# Target electron affinity among films that contain calcium

Target: an electron affinity of 1.22 eV, within 0.09 eV, among 8 films that contain calcium. Each candidate is calculated in turn with PBE in Quantum ESPRESSO. All structures had been relaxed with PBEsol before these calculations. The table lists the band gap of the candidates, taken from earlier calculations.

```
candidate        crystal structure                    film  band gap (eV)
CaZn2Sb2(11-20)              P-3m1                   8.8 Å            0.7
CaPbTe2(11-20)                R-3m                   9.0 Å            1.4
CaYAsS(110)                 P4/mmm                  11.4 Å            0.3
CaMg2Bi2(11-20)              P-3m1                   9.5 Å            0.6
CaPbTeSe(11-20)                  –  9 Å, Se at the surface            1.5
Ca2OsH6(111)                 Fm-3m                   4.1 Å            2.5
Ca4Sb2Se(11-20)              P-6m2                  12.4 Å            0.9
CaO(001)                 rock salt                  14.3 Å            3.0
```

Earlier results for films that contain calcium show that those with a larger band gap mostly have a smaller electron affinity, which guides the choice.

The first candidate is CaZn2Sb2(11-20), with an electron affinity of 3.22 eV. The value is above the target. A candidate with a larger band gap, Ca2OsH6(111) at 2.5 eV, gives 1.17 eV. This crystal satisfies the target within tolerance and is the one sought.